For Ba2SrSn3O9 (P4/mmm), the goal is a minimum direct gap of 1.064 eV, with a tolerance of 0.050 eV. The setting to vary is the biaxial strain in the (001) plane, and each run is a PBEsol calculation in VASP 6.6.1. The available runs cover -3, -1.5, 0, +1.5 and +3 % and nothing in between.

At 0 %, the first calculation yields 1.588 eV.
The result lies above the target, and one run cannot tell whether to raise or lower the setting. A second run at -3 % probes this and gives 2.114 eV.
A linear estimate from the last two results points to about +3.0 %. We run the nearest available setting, +3 %, and get 1.061 eV.
With the target reached within the tolerance, no further runs are needed. In total the search took three runs.